Finding the shear strain between [0001] and [11-20] that gives Se (P3_121) a target minimum direct gap

For Se (P3_121), we look for the shear strain between [0001] and [11-20] at which the minimum direct gap comes to 0.444 eV within 0.004 eV. All runs use PBE+D3(BJ) and are done in VASP. Runs can be done at 0, +1.2, +2.4 and +3.6 %, but not at any setting in between or beyond.

The search begins at 0 %, with a result of 0.504 eV. The first run used the setting at one end of the range, and its value came out too high. That leaves only settings on one side, so the next run uses +2.4 %. It gives 0.444 eV. This lies within the tolerance, and we stop here after two runs.